We want to find the biaxial strain in the (110) plane at which Ga2CdSe4 (I-4) has a volume per atom of 26.641 Å³, allowing a tolerance of 0.040 Å³. The calculations use r2SCAN in VASP 6.6.1. We were able to run the calculations at -0.75, 0, +0.75 and +1.5 %, and at no other settings.

Starting at +0.75 %, we obtain 26.359 Å³. With the value too low, the choice of the next setting follows from the fact that stretching a crystal usually gives it more volume. Accordingly, +1.5 % is tried next, and it yields 26.625 Å³. Since this matches the target of 26.641 Å³ within the tolerance, no further runs are needed.